The target is a density of 2.667 g/cm³ for Mg2ZnCl6 (C2/m), with a tolerance of 0.008 g/cm³. We vary the biaxial strain in the (100) plane and compute each setting with SevenNet-0+D3(BJ) in SevenNet 0.13.0. The setup permits runs at -1, 0, +1 and +2 %. No intermediate or further settings enter the calculation.

We start at -1 % and obtain 2.769 g/cm³. The current value is too high. Since stretching a crystal usually lowers its density, the search moves to 0 %, which gives 2.729 g/cm³. A straight line through the last two runs reaches the target at about +1.6 %. The nearest available setting is +2 %, and it gives 2.650 g/cm³. Since the results at 0 % and +2 % bracket the target, we choose +1 %, which lies in between, and obtain 2.689 g/cm³. No setting meets the tolerance. The results for +1 % and +2 %, which are neighbours, bracket the target of 2.667 g/cm³. We report +2 %, with 2.650 g/cm³, as the closest, and linear interpolation places the target near +1.6 %.